The question addressed was at what pressure the density of NbB2 (P6/mmm) would be 7.015 g/cm³, with a tolerance of 0.020 g/cm³. It was answered by a series of PBE calculations in Quantum ESPRESSO 7.5. Runs were possible only at the following settings: 0, 2.5, 5 and 10 GPa.

At 0 GPa, the initial calculation yielded 6.839 g/cm³.

The current value was too low, and because pressure raises the density, the search turned to the side this implied. At 2.5 GPa the result was 6.898 g/cm³.

Continuing in the same direction, the next calculation was carried out at 5 GPa and gave 6.956 g/cm³.

Although the previous step moved towards the target, it fell short, and a run at 10 GPa followed. The result was 7.067 g/cm³.

Although the settings 5 GPa and 10 GPa were neighbours whose results enclosed the target of 7.015 g/cm³, neither result fell within the tolerance. The nearest value, 7.067 g/cm³, came from 10 GPa. A linear estimate between the two put the target at about 7.7 GPa.